This entry records a search over biaxial strain in the (0001) plane for Cd2AsCl (R3m). The target is an in-plane stress of 2.08 GPa, within 0.20 GPa, and each run is a PBEsol calculation in VASP. The available runs cover -2.4, -1.2, +1.2 and +2.4 % and nothing in between.

The first run, at -1.2 %, gives -1.21 GPa. At this point the value was too low, and it is known that more stretching needs more tensile stress. Following that, I tried +1.2 %, which gave 1.04 GPa. The linear estimate from the last two points is +2.3 %. I take +2.4 % as the nearest available setting. It gives 1.97 GPa. This lies close enough to the target of 2.08 GPa, and I stopped after three runs.